Using SIESTA with vdW-DF-cx, we calculate the Debye temperature of 11 crystals that contain sodium one at a time until one comes within 10.0 K of 213.4 K. For reference, the following table lists the mean nearest-neighbour distance of each candidate, taken from earlier calculations.

| candidate | mean nearest-neighbour distance (Å) |
|---|---|
| NaF (rock salt) | 2.36 |
| KNaAl2Te4 (I422) | 2.88 |
| NaBr (rock salt) | 3.00 |
| Na2BrF (P4/mmm) | 2.77 |
| Na4Br3F (Pm-3m) | 2.90 |
| NaLi2As (Heusler) | 2.81 |
| Na4BrF3 (Pm-3m) | 2.61 |
| NaLi2P (Heusler) | 2.73 |
| Cs2NaYF6 (Fm-3m) | 2.40 |
| NaGa2TlTe4 (I422) | 2.87 |
| Rb2NaYF6 (Fm-3m) | 2.38 |

For crystals that contain sodium, a larger mean nearest-neighbour distance has mostly gone along with a lower Debye temperature in earlier results. That trend guides which candidate to try. The search opens with Na4Br3F, and its Debye temperature is 249.6 K. Too high, so a larger mean nearest-neighbour distance is called for. The next choice is NaBr, at 3.00 Å, and it yields 215.7 K. It therefore matches the target of 213.4 K, and the search is complete.